Which of 11 crystals of space group P4/mbm that contain boron has a density of states near the Fermi level of 0.36 states/eV per atom within 0.01 states/eV per atom? Density of states near the Fermi level is calculated one candidate at a time with PBEsol in VASP. Each candidate's mean nearest-neighbour distance is already known from earlier calculations:

\begin{tabular}{lr}
\hline
candidate & mean nearest-neighbour distance (Å) \\
\hline
ScB2C2 & 1.71 \\
Mo3B2 & 2.19 \\
LaB2C2 & 1.79 \\
FeMo2B2 & 2.11 \\
Nb2MnB2 & 2.15 \\
Nb3B2 & 2.22 \\
LuB2C2 & 1.73 \\
YB2C2 & 1.75 \\
Ta3B2 & 2.23 \\
MnMo2B2 & 2.13 \\
MnW2B2 & 2.13 \\
\hline
\end{tabular}

For crystals of space group P4/mbm that contain boron, earlier results link a larger mean nearest-neighbour distance mostly to a higher density of states near the Fermi level. The choice of candidates follows this.

1. Nb2MnB2 first. Its density of states near the Fermi level comes out as 0.54 states/eV per atom.
2. The result is too high, which points to a smaller mean nearest-neighbour distance. The next candidate is therefore LaB2C2, with a mean nearest-neighbour distance of 1.79 Å, and it gives 0.19 states/eV per atom.
3. Since the target is undershot, the next candidate is FeMo2B2, whose mean nearest-neighbour distance is larger at 2.11 Å, and it returns 0.54 states/eV per atom.

After three runs, the search stops without a result. Its rule and the values found so far call for a mean nearest-neighbour distance between 1.79 Å and 2.11 Å, and no candidate left to try lies in that range. The closest value, 0.19 states/eV per atom, belongs to LaB2C2.